Goal: among 11 crystals of space group Immm that contain carbon, find one with a lattice parameter b of 4.4707 Å, within 0.0200 Å. Lattice parameter b is calculated one candidate at a time with PET-OMat-S in UPET.

Mean atomic mass is already known for all candidates:

\begin{tabular}{lr}
\hline
candidate & mean atomic mass (u) \\
\hline
TaNb2CN2 & 68 \\
Ti2VC3 & 30 \\
HfTa2C3 & 96 \\
Zr2VC3 & 45 \\
Ti2VCN2 & 31 \\
Hf2VC3 & 74 \\
Mg3NiC4 & 22 \\
Zr3CN2 & 52 \\
Hf3C2N & 96 \\
Hf2Ta3C5 & 96 \\
Li3NiC4 & 16 \\
\hline
\end{tabular}

Among crystals of space group Immm that contain carbon, earlier results link a higher mean atomic mass to a larger lattice parameter b in most cases. The search uses this to pick the next candidate.

Run 1, Li3NiC4: 4.2177 Å.

This lies below the target. A crystal with a higher mean atomic mass is tried next: Hf2VC3, at 74 u. The result is 4.5215 Å.

From a linear estimate, the target lies at a mean atomic mass of about 64 u. TaNb2CN2 has 68 u and yields 4.4356 Å.

Search closed without a match. From the results so far and the selection rule, the wanted crystal should have a mean atomic mass between 68 u and 74 u, but none of the untried candidates falls in that range. Closest result: 4.4356 Å for TaNb2CN2.